We looked for a crystal with a maximum zone-centre phonon frequency without LO shift of 247 cm⁻¹, give or take 10 cm⁻¹, among 11 crystals of three elements. Candidates were calculated one by one with PET-OMat-S+D3(BJ) in UPET.

Here is the mean atomic mass of every candidate, known beforehand:

```
candidate,mean atomic mass (u)
As2Te2S (R-3m),87.4
Al5BiSb4 (R3m),83.1
Zn3CdCl8 (R-3m),49.3
GaInAs2 (P3m1),83.6
TiWO5 (C2),44.5
KZnP (P6_3/mmc),45.2
Zn3CdO4 (P-4m2),46.6
As2Te2Se (C2/m),96.8
Au3SbS3 (R3c),115.5
Sn3Se2S4 (Cm),71.4
SiSeS (P3m1),46.4
```

In earlier results for crystals of three elements, the ones with a higher mean atomic mass have mostly had a lower maximum zone-centre phonon frequency without LO shift. We use this to pick the next candidate.

Starting with Zn3CdCl8, we get 258 cm⁻¹. That is too high, so next comes a crystal with a higher mean atomic mass: Sn3Se2S4, at 71.4 u. It gives 318 cm⁻¹. With Sn3Se2S4, the result moved away from the target instead of toward it. The mean atomic mass isn't all that counts, so we go on with the search. Since that is too high, we pick Al5BiSb4, whose mean atomic mass is higher at 83.1 u. Its result is 328 cm⁻¹. The rule of thumb fails for Al5BiSb4, whose result is further from the target. So the mean atomic mass alone isn't enough, and the search continues. Since that is too high, we pick As2Te2Se, whose mean atomic mass is higher at 96.8 u. Its result is 208 cm⁻¹. Going by a linear estimate through the last two results, the target needs a mean atomic mass of about 92.3 u. Next is As2Te2S, closest at 87.4 u, which gives 249 cm⁻¹. This is the crystal the search was after, found after five runs.